The question is which of 17 crystals of three elements has an elastic constant C12 of 119.5 GPa, within 5.0 GPa. It is answered by calculating the elastic constant C12 of the candidates one by one, with SevenNet-0+D3(BJ) in SevenNet 0.13.0. From earlier calculations, the volume per atom is already available for every candidate. These values are shown below.

| candidate | volume per atom (Å³) |
|---|---|
| Ga5In2N7 (I-4m2) | 12.6 |
| Ga7InS8 (P3m1) | 21.9 |
| In2CdO4 (spinel) | 14.2 |
| CsBaI3 (cubic perovskite) | 57.4 |
| Ga2TeSe (P-6m2) | 27.1 |
| SiPbAs2 (R3m) | 26.8 |
| Bi3SbS6 (R3m) | 25.0 |
| AlInO3 (R3c) | 10.3 |
| TiNiSn (half-Heusler) | 16.9 |
| GaAlAs2 (R3m) | 22.8 |
| ZrCdO3 (R3c) | 13.3 |
| YAlO3 (cubic perovskite) | 10.1 |
| AlIn3O6 (R3) | 11.8 |
| NbCuO3 (R-3c) | 11.2 |
| CdTiO3 (R3c) | 11.5 |
| CdH2O2 (P-3m1) | 10.1 |
| Sc2I3Br3 (R3) | 34.4 |

From earlier results it is known that, for crystals of three elements, the elastic constant C12 is mostly lower when the volume per atom is larger. This rule, which is limited to crystals of three elements, is followed here.

The first candidate is NbCuO3, for which an elastic constant C12 of 209.3 GPa is obtained. The result lies above the target. For this reason Ga2TeSe is taken next, as its volume per atom is larger (27.1 Å³). A value of 27.4 GPa is obtained. A linear estimate from the last two results gives a volume per atom of about 19.0 Å³ for the target. Among those left, TiNiSn is nearest with 16.9 Å³. It gives 97.1 GPa. From the last two results, a straight line suggests a volume per atom of about 13.6 Å³. The candidate closest to this is ZrCdO3, with 13.3 Å³, and a value of 145.0 GPa is found. By a linear estimate through the last two points, a volume per atom of about 15.2 Å³ would be needed. Of the candidates not yet calculated, In2CdO4 comes nearest, at 14.2 Å³, and its result is 117.9 GPa. This crystal is therefore the one that was looked for, and the search is complete.